Candidates: 13 crystals of space group P-4m2. Wanted: a volume per atom of 38.31 Å³, allowing 0.90 Å³. Each is calculated in turn with r2SCAN in VASP.

The mean atomic mass of each candidate is already known:

| candidate | mean atomic mass (u) |
|---|---|
| AlInAs2 | 72.9 |
| Mg2SO | 24.2 |
| ZnSnN2 | 53.0 |
| In4Sb3As | 112.4 |
| Al2BiSb | 96.2 |
| CdSiN2 | 42.1 |
| MgHgSe2 | 95.7 |
| ZrSnO4 | 45.7 |
| In4Bi3Sb | 151.0 |
| Al2BiN | 69.2 |
| Ga3InP4 | 56.0 |
| Ga3BAs4 | 65.0 |
| Ga2SbP | 73.0 |

Past results for crystals of space group P-4m2: where the mean atomic mass is higher, the volume per atom is mostly larger too. Choosing candidates on that basis.

For Ga2SbP, taken first, the calculated volume per atom is 24.30 Å³.

That is below the target. Moved to a higher mean atomic mass with In4Bi3Sb, at 151.0 u. Result: 37.72 Å³.

This is the crystal sought (target 38.31 Å³). Search stopped after two runs.